The aim was to find the share of Si replaced by P at which the lattice parameter c of Si3Sn (P2/m) reached 8.0559 Å, within 0.0010 Å. This was answered with PET-MAD-S 1.6 calculations in UPET. Runs were possible only at the following settings: 0, 4.17, 8.33 and 16.67 %.

The run at 16.67 % came first and gave 8.2265 Å. After the first run at an extreme setting gave a value that was too high, the search was limited to settings on one side. The result for 8.33 % was 8.0638 Å. Still short of the target after a step in the right direction, the search continued to 0 %. It gave 8.0527 Å. A linear estimate from the last two runs put the target at about 2.4 %. The run was made at 4.17 %, the nearest available, and gave 8.0563 Å. This was close enough to 8.0559 Å, and the search was closed after four runs.